### Finding the pressure that gives Si3N4 (I-43d) a target lattice parameter a

Which pressure brings the lattice parameter a of Si3N4 (I-43d) to 6.4243 Å, within 0.0030 Å? PBEsol calculations in VASP 6.6.1 give the answer. Runs are possible only at 0, 2, 4, 6 and 8 GPa.

The search starts at 0 GPa, which gives 6.4567 Å.

Because pressure usually shortens the lattice parameters, a value that is too high points to 4 GPa as the next setting. It gives 6.4246 Å.

This is within tolerance of the target, so the search ends.